This search aims to find the biaxial strain in the (001) plane at which Co7Cu (P4/mmm) attains a volume per atom of 10.97 Å³, to within 0.01 Å³, using PBE calculations in VASP 6.6.1. Because the runs could be performed only at -1.5, -1, -0.5 and 0 %, the search for the wanted value is restricted to these settings.

The search opens with a run at 0 %, which gives 11.01 Å³. The value so far was too high. Because stretching a crystal usually gives it more volume, the next run used -1 %, which gave 10.93 Å³. Following a linear estimate of about -0.50 % from the last two runs, we take the closest available setting, -0.5 %, which gives 10.97 Å³. This lies within the tolerance, so the search ends here.

The table below lists every run described above, in the order in which it was made.

| strain (%) | volume per atom (Å³) |
|---|---|
| 0 | 11.01 |
| -1 | 10.93 |
| -0.5 | 10.97 |